## A search through crystals of four elements for a given band gap

Among 14 crystals of four elements, the search looks for one whose band gap comes to 7.89 eV, give or take 0.30 eV, calculating candidates one by one with HSE06@PBE in GPAW 26.7.0. All values refer to crystal structures that were relaxed beforehand with PBEsol.

What is known beforehand is the mean atomic mass of each crystal, listed in the table below.

```
candidate   structure  mean atomic mass (u)
HfGe2SnO6        I4/m                    54
HfSiGe2O8        Immm                    40
CsRbSnF6         P3m1                    50
NaLiB2H8         Amm2                     5
Al2B2AsP3        Amm2                    30
Na2PNO6            Pm                    19
Rb4PdPtCl8     I4/mmm                    66
KTlPb2I6       P4/mmm                   142
NaLiCO3          C2/m                    15
ZrPbSeO2       P4/mmm                    82
Ca2MgSO6        Fm-3m                    23
InPN2O             Cm                    38
Al2GaAs2P        Imm2                    51
Al2In2SeS3         Pm                    57
```

Past results for crystals of four elements suggest that a higher mean atomic mass mostly comes with a smaller band gap. The search leans on that tendency when picking candidates.

The search starts with Na2PNO6, which gives 5.20 eV. The result falls short, which calls for a crystal with a lower mean atomic mass. The choice falls on NaLiB2H8, at 5 u, and the calculation gives 7.78 eV. The result sits close enough to the target to settle the matter, and the search ends with this crystal after two runs.